Using FLEUR with PBE, we search for the biaxial strain in the (0001) plane at which the minimum direct gap of WMoSe2S2 (P-6m2) equals 0.892 eV within 0.030 eV. Each crystal structure was first relaxed with PBE+D3(BJ), and the calculations were then performed on the relaxed structures. Calculations are possible at -3, -1.5, 0 and +1.5 %, but not at any setting in between.

The first run, at +1.5 %, gives 0.505 eV. At the extreme setting the value is too low. With no setting further out to try, the search has to continue on the opposite side, and 0 % is the next candidate. Its result is 0.685 eV. From a straight line through the two most recent points, the target lies near -1.7 %. At -1.5 %, the nearest available setting, the result is 0.890 eV. As this falls within the tolerance, we stop the search, having made three runs in total.